Among 10 crystals of space group P-3m1, we look for one whose density is 3.52 g/cm³, to within 0.30 g/cm³. Each candidate is calculated separately with PET-OMat-S, using UPET. The table below lists the mean atomic mass of each candidate, which is already known.

| candidate | mean atomic mass (u) |
|---|---|
| Zr2NbN3 | 52.90 |
| Na2ZnGeO4 | 31.00 |
| LaYO3 | 55.16 |
| HfTaAlC | 99.61 |
| VMnAs2 | 63.93 |
| Hf3Al2W3C4 | 99.08 |
| CoRu4 | 92.64 |
| Al2GaN3 | 27.62 |
| AlFe2Co3 | 52.58 |
| PdRu4 | 102.14 |

Earlier results for crystals of space group P-3m1 show that those with a higher mean atomic mass mostly have a higher density. We use this to guide the choice of candidates. We begin with VMnAs2, which gives 6.70 g/cm³. This is too high, so we turn to a crystal with a lower mean atomic mass: Na2ZnGeO4, whose mean atomic mass is 31.00 u. It gives 3.70 g/cm³. With this, the target of 3.52 g/cm³ is met, and the search among the crystals ends.